This search determines the biaxial strain in the (001) plane that brings the band gap of Mg3Hf2O7 (Cmc2_1) to 6.27 eV (tolerance 0.04 eV). Each run is a PBE0@PBE calculation in GPAW 26.7.0. Lattice parameters and atomic positions were fixed at the values from an r2SCAN relaxation. Runs are available only at 0, +1.5, +3 and +4.5 %.

At 0 %, the starting point, the result is 6.98 eV. The first result, obtained at the outermost setting, exceeds the target. All remaining settings therefore lie in one direction, and the next run, with +1.5 %, gives 6.67 eV.

A straight line through the last two runs reaches the target at about +3.4 %. The nearest available setting, +3 %, gives 6.29 eV. The result matches the target of 6.27 eV within the tolerance, so the search stops after three runs.